# Searching for a wanted volume per atom across crystals of space group I-42m

Which of these 12 crystals of space group I-42m has a volume per atom of 25.8 Å³, to within 0.7 Å³? To find out, we calculate the volume per atom for one candidate at a time, using PET-MAD-S 1.6 in UPET 0.3.1.

The following table gives the mean atomic mass of each candidate. These values are known before the search begins.

```
candidate   mean atomic mass (u)
ScAlIn2N4                  44.70
Zn2InCuS4                  54.67
RbScTi2O6                  32.22
Li2HgPbTe4                116.51
TiCu4S4                    47.81
NbV8MoSi6                  47.81
Cu2HgSiTe4                108.27
Ag3AsS4                    65.85
HfBeAg2S4                  66.44
Ga3InTe4                  104.30
Zn4Te3Se                   90.41
Zn2GaAgSe4                 78.03
```

Among crystals of space group I-42m, a higher mean atomic mass mostly goes together with a larger volume per atom, as earlier results show. This gives us a useful hint for choosing the next candidate.

We begin the search with RbScTi2O6. The result is 11.3 Å³. Too low. So the next pick has a higher mean atomic mass. Zn4Te3Se, with 90.41 u, gives 27.0 Å³. Joining the last two results with a straight line points to a mean atomic mass near 85.96 u. We choose Zn2GaAgSe4, whose mean atomic mass of 78.03 u is closest, and get 23.8 Å³. Here the search stops without a result. If we follow the rule that guided it and look at the values gathered so far, the mean atomic mass we are after should be between 78.03 u and 90.41 u. No untried candidate sits inside those bounds. Of all the crystals we computed in three runs, Zn4Te3Se came closest, with a value of 27.0 Å³.